Among 9 single layers, one is sought whose ionisation energy lies within 0.100 eV of 5.393 eV. Each candidate is calculated in turn with PBE0@PBE in GPAW 26.7.0. Geometries were taken from a prior relaxation with rVV10.

Earlier calculations give the following values of band gap for the candidates.

```json
[
  {"candidate": "GeS", "band gap (eV)": 3.082},
  {"candidate": "Ge3SnI8", "band gap (eV)": 3.297},
  {"candidate": "WTe2", "band gap (eV)": 2.193},
  {"candidate": "WMoTe4", "band gap (eV)": 2.159},
  {"candidate": "Ge2BrN", "band gap (eV)": 2.238},
  {"candidate": "MoTe2", "band gap (eV)": 2.209},
  {"candidate": "SnS2", "band gap (eV)": 2.996},
  {"candidate": "Bi4Se3S3", "band gap (eV)": 2.289},
  {"candidate": "InBiI2Br4", "band gap (eV)": 3.790}
]
```

Among single layers, earlier calculations indicate that a larger band gap usually goes with a higher ionisation energy, and the search is guided accordingly.

SnS2 is calculated first, giving an ionisation energy of 7.754 eV.

Too high. Moving to a smaller band gap, the search takes WTe2, whose band gap is 2.193 eV, and obtains 5.216 eV.

Linear estimate from the last two results: a band gap of about 2.249 eV. The closest candidate left is Ge2BrN, at 2.238 eV, which gives 6.136 eV.

This is too high, so a crystal with a smaller band gap is taken next: MoTe2, with 2.209 eV. It gives 5.358 eV.

The result matches the target of 5.393 eV, so this crystal is the one looked for, found after four runs.